Among 10 crystals of three elements, one with a formation energy of -0.769 eV/atom, within 0.060 eV/atom, is to be found. Candidates are calculated one by one with PBE in the unnamed code.

Before the search, we gather the mean nearest-neighbour distance of each candidate from earlier calculations into a table.

```
candidate  structure  mean nearest-neighbour distance (Å)
TiMo2Si6        C222                                 2.53
Li2BSb       Heusler                                 2.70
SiGe5Pb4        Imm2                                 2.65
ZrHf3N2           Cc                                 2.24
MgWO4           P2/c                                 1.89
HfNbC2        P4/mmm                                 2.28
K2PbAs2         Ibam                                 3.01
ZrWN2          P-3m1                                 2.23
MnFe6Co       P4/mmm                                 2.45
Ge3Sn3N8          Cc                                 1.91
```

We can be guided by a trend seen before in crystals of three elements: those with a larger mean nearest-neighbour distance mostly have a higher formation energy.

Starting with K2PbAs2, we find a formation energy of -0.269 eV/atom. This is too high, so we turn to a crystal with a smaller mean nearest-neighbour distance: Li2BSb, with 2.70 Å. It gives 0.394 eV/atom. Contrary to the rule of thumb, Li2BSb takes us further from the target. Other factors besides the mean nearest-neighbour distance must play a role, and we carry on. We are above the target, so we move to ZrHf3N2, with a smaller mean nearest-neighbour distance of 2.24 Å. Its result is -1.207 eV/atom. From a straight line through the last two results we estimate a mean nearest-neighbour distance of 2.37 Å. The nearest candidate left is MnFe6Co, with 2.45 Å, giving 0.015 eV/atom. The linear estimate from the last two results is a mean nearest-neighbour distance of about 2.32 Å. We take HfNbC2, whose mean nearest-neighbour distance of 2.28 Å is nearest, and obtain -0.799 eV/atom. We have found the crystal we were looking for, which ends the search.